### Thickness of a hydrogen-capped film with (311) faces required for a given electron affinity of Si (diamond)

For Si (diamond), the thickness of a hydrogen-capped film with (311) faces is varied until the electron affinity equals 3.49 eV within 0.02 eV. Each run uses N12 in VASP. Only the settings 6.6, 9.8, 13.1 and 16.4 Å are accessible to the calculations.

Run 1 is made at 6.6 Å. Result: 3.08 eV. The first run used the outermost setting and gave a value that is too low. Only settings on one side remain, so the next run uses 9.8 Å. It gives 3.36 eV. The direction was right, the step too short. A run at 13.1 Å gives 3.49 eV. This is within the tolerance of the target, and the search stops after three runs.